A target longitudinal speed of sound among crystals of space group P4/mmm that contain oxygen

Among 9 crystals of space group P4/mmm that contain oxygen, the aim is one with a longitudinal speed of sound of 6.375 km/s, give or take 0.090 km/s. The longitudinal speed of sound is calculated with PBEsol in VASP 6.6.1 for one candidate after another. As a starting point, here is the volume per atom of each candidate from earlier calculations.

```
candidate   volume per atom (Å³)
Rb2Hf2O5                   16.11
BaSr2Hf3O9                 13.94
SrMgO2                     13.87
SrPbO2                     17.12
BaSn2PbO6                  13.84
Lu2ScAlO6                  11.02
WS2O                       20.61
Sr2TaAlO6                  12.01
SrCuO2                     13.01
```

Earlier results for crystals of space group P4/mmm that contain oxygen show that those with a larger volume per atom mostly have a lower longitudinal speed of sound, which helps guide the choice.

The first candidate is Rb2Hf2O5, and its longitudinal speed of sound comes out as 4.737 km/s. Since the value is below the target, Lu2ScAlO6 follows, its volume per atom of 11.02 Å³ being smaller. It returns 6.595 km/s. A linear estimate aims at a volume per atom of about 11.62 Å³, and Sr2TaAlO6, at 12.01 Å³, is the nearest candidate remaining. It gives 7.157 km/s. The result for Sr2TaAlO6 moved away from the target, against the rule of thumb, so volume per atom is not all that counts. The search goes on. Since the value is above the target, BaSr2Hf3O9 follows, its volume per atom of 13.94 Å³ being larger. It returns 6.331 km/s. This is the crystal the search was looking for, found after four runs.